The aim is to find which of 15 crystals of space group P-6m2 that contain silver has a volume per atom of 15.975 Å³ within 0.300 Å³. Calculations with PBEsol in Quantum ESPRESSO 7.5 treat the candidates one after the other.

The following table gives the known mean atomic mass of each candidate.

```
candidate  mean atomic mass (u)
Cu2AgSn                    88.4
Al3Ag                      47.2
AlAg2BC2                   46.3
Co2CuAg                    72.3
SrAgCO3F                   39.2
Sc2AgSiN4                  35.2
AgSi3                      48.0
Al5CuAg4                   63.0
Sc2TiAgN4                  37.7
LaAgF4                     53.8
Li2CuAgS2                  41.6
Ba2Ag2CS                   89.1
InNi2Ag                    85.0
Al2CuAg                    56.3
In2CuAg                   100.3
```

The choice follows a trend from earlier results: among crystals of space group P-6m2 that contain silver, a higher mean atomic mass mostly comes with a larger volume per atom.

We start with LaAgF4 and obtain a volume per atom of 12.941 Å³.

This is too low, so we turn to a crystal with a higher mean atomic mass: Co2CuAg, with a mean atomic mass of 72.3 u, gives 12.383 Å³.

Co2CuAg departs from the expected trend and moves the value away from the target. Other factors than the mean atomic mass play a role, and the search continues. A higher mean atomic mass should raise the result, so we calculate In2CuAg, with 100.3 u, and find 18.572 Å³.

A straight line through the last two results puts the target at a mean atomic mass of about 88.6 u. Of the remaining candidates, Cu2AgSn comes closest (88.4 u) and gives 17.278 Å³.

To bring the value down, we move to InNi2Ag, which has a lower mean atomic mass (85.0 u). Its result is 15.790 Å³.

The value matches the target of 15.975 Å³ within the tolerance, so this crystal ends the search after five runs.